At which strain along [001] under uniaxial stress does the volume per atom of Ba3SrZr2O8 (Amm2) come to 17.230 Å³, within 0.030 Å³? We determine this with SevenNet-l3i5 in SevenNet. Calculations are possible at -1.5, 0, +1.5 and +3 % and at no intermediate or further settings.

The search begins at 0 %, where the result is 17.172 Å³. The value so far is too low. Since stretching a crystal usually gives it more volume, the next run moves to +1.5 %, which gives 17.302 Å³. Since 0 % and +1.5 % are adjacent settings whose results lie on either side of 17.230 Å³, and neither lies within the tolerance, the search stops here. It reports 0 % as the closest, with 17.172 Å³, and estimates from a straight line that the target corresponds to about +0.7 %.